Among 12 crystals that contain boron, which reaches a minimum direct gap of 2.58 eV to within 0.10 eV? GPAW calculations with HSE06@PBE, one candidate at a time, will tell. Geometries come from an earlier relaxation with rev-vdW-DF2. For all candidates, the mean atomic mass is known in advance:

| candidate | structure | mean atomic mass (u) |
|---|---|---|
| B6AsN5 | R32 | 17 |
| GaB5P3N3 | P-6m2 | 22 |
| AlB3N4 | C2/m | 14 |
| BAs | P3m1 | 43 |
| B5SbN6 | Cm | 22 |
| BSbN2 | Amm2 | 40 |
| InBN2 | Pmma | 38 |
| GaB3P2N2 | Cm | 24 |
| B6PN5 | R32 | 14 |
| B6SbN5 | R32 | 21 |
| BN | P-6m2 | 12 |
| InBN2 | Cmm2 | 38 |

In earlier results for crystals that contain boron, mean atomic masses and minimum direct gaps mostly move in opposite directions: a higher mean atomic mass, a smaller minimum direct gap. The selection follows this trend.

We start with InBN2 (Cmm2) and obtain 1.10 eV. The value falls short of the target, so the next candidate has a lower mean atomic mass. GaB3P2N2, at 24 u, gives 1.31 eV. Below the target. Next is AlB3N4, whose mean atomic mass is lower at 14 u, with a result of 4.23 eV. Linear estimate: mean atomic mass ≈ 20 u. Closest remaining candidate: B6SbN5, at 21 u. Result: 1.59 eV. From the last two results, a linear estimate puts the target near a mean atomic mass of 18 u. The next candidate is therefore B6AsN5, with 17 u. It gives 2.51 eV. The crystal fits the target 2.58 eV. The search is finished.